This section looks at the volume per atom of FeCu2SnSe4 (I-42m). We look for the strain along [110] under uniaxial stress where it equals 23.498 Å³, within 0.006 Å³. All runs use MACE-MPA-0 in MACE. Only the following settings are possible for the runs: -1.5, -1, -0.5 and 0 %.

The first run is at 0 %. It gives 23.576 Å³. The value so far is too high. We know that stretching a crystal usually gives it more volume. So the next run used −0.5 %. It gave 23.538 Å³. The last two runs give a linear estimate of about −1.03 %. The nearest available setting is −1 %. It gives 23.498 Å³. This is within the tolerance of the target, so the search ends.